We looked for a crystal among 13 crystals that contain europium whose maximum atomic spin moment is 6.484 μB, with a tolerance of 0.010 μB. Each candidate was calculated in turn with PBEsol in VASP 6.6.1.

The table below lists the volume per atom of each candidate, taken from earlier calculations.

```
candidate,volume per atom (Å³)
EuVSO2 (P4/mmm),13.8
KEuNi2As2 (P-3m1),21.2
CaEuBi (I4/mmm),31.9
BaEuNi4P4 (C2/m),16.5
SrEuAgAuAs2 (P3m1),23.3
EuAl2In2 (Imm2),23.7
Eu2Cl3F (Pn-3m),24.2
SrEuTi2O6 (I-42m),11.7
EuSnN2 (P3m1),17.6
EuGeP2 (P3m1),26.3
EuSn3 (Cu3Au type),25.6
LaEuMn2O6 (P4/mmm),11.1
EuReBiSb (I4/mmm),24.0
```

Earlier results for crystals that contain europium show that those with a larger volume per atom mostly have a larger maximum atomic spin moment. We used this to guide which candidate to try.

We started with EuAl2In2, which gives 6.597 μB.

This is too high, so next we tried a crystal with a smaller volume per atom: BaEuNi4P4, whose volume per atom is 16.5 Å³. It gives 6.491 μB.

That is close enough, so this is the one.